The net spin moment per atom of crystals of space group P4/mmm that contain palladium: a screening study

The search covers 9 crystals of space group P4/mmm that contain palladium, with a target net spin moment per atom of 1.621 μB and a tolerance of 0.060 μB. The net spin moment per atom of one candidate at a time is calculated with revTPSS in VASP. The calculations used structures previously relaxed with PBEsol.

Earlier calculations give the following values of density of states near the Fermi level for the candidates.

| candidate | DOS within 0.2 eV of the Fermi level (states/eV per atom) |
|---|---|
| Fe2CoPd | 0.621 |
| TiCu2Pd | 1.237 |
| FeCo2Pd | 0.810 |
| MnFePd6 | 0.702 |
| AlNi6Pd | 1.161 |
| FeNi2Pd | 0.718 |
| Fe2NiPd | 0.596 |
| FePdPt2 | 0.942 |
| Mn5Co4Pd | 0.664 |

Among crystals of space group P4/mmm that contain palladium, those with a higher density of states near the Fermi level have mostly had a smaller net spin moment per atom in earlier results, and the search uses this as a guide.

1. For FePdPt2, the first candidate, the net spin moment per atom comes out as 1.123 μB.
2. The value lies below the target, so FeNi2Pd, whose density of states near the Fermi level is lower at 0.718 states/eV per atom, is calculated next. It gives 1.178 μB.
3. Since the value falls short of the target, a crystal with a lower density of states near the Fermi level is chosen next. This is Fe2NiPd, at 0.596 states/eV per atom, which gives 1.647 μB.

The search ends here, since this crystal meets the target within the tolerance.